Finding the share of Sn replaced by C that gives Si5Sn3 (P-43m) a set density

Target: a density of 2.89 g/cm³ for Si5Sn3 (P-43m), within 0.06 g/cm³. Calculations with PBE in GPAW search over share of Sn replaced by C. The search is limited to runs at 0, 33.3, 66.7 and 100 %.

The first run, at 33.3 %, gives 3.92 g/cm³.

This is above the target. To find the direction, a second run follows at 100 %, giving 2.87 g/cm³.

That meets the target of 2.89 g/cm³ within tolerance. The search stops here, after two runs.